On the Debye temperature of crystals of space group Cmmm that contain platinum and the choice of a crystal with a set value

Among 8 crystals of space group Cmmm that contain platinum, a crystal with a Debye temperature of 390.6 K, within 3.0 K, was sought by calculating the Debye temperature of one candidate after another with SevenNet-l3i5 in SevenNet 0.13.0. The mean nearest-neighbour distance of each candidate is known from earlier calculations and is listed in the following table.

| candidate | mean nearest-neighbour distance (Å) |
|---|---|
| LaZnPt4 | 2.73 |
| LaNi2Pt3 | 2.67 |
| Mn3Zn4Pt | 2.65 |
| Mn2Ni9Pt | 2.48 |
| ThLaPt4Si4 | 2.61 |
| AlCu2Pt | 2.58 |
| LaNiPt4 | 2.71 |
| LaZn2Pt3 | 2.73 |

Earlier results for crystals of space group Cmmm that contain platinum show that those with a larger mean nearest-neighbour distance mostly have a lower Debye temperature, and this trend guided the choice.

1. For ThLaPt4Si4, the first crystal calculated, the Debye temperature is 235.0 K.
2. As the value is below the target, Mn2Ni9Pt is chosen next for its smaller mean nearest-neighbour distance of 2.48 Å, and it gives 388.7 K.

This crystal is therefore the one that was sought, and the search ended there.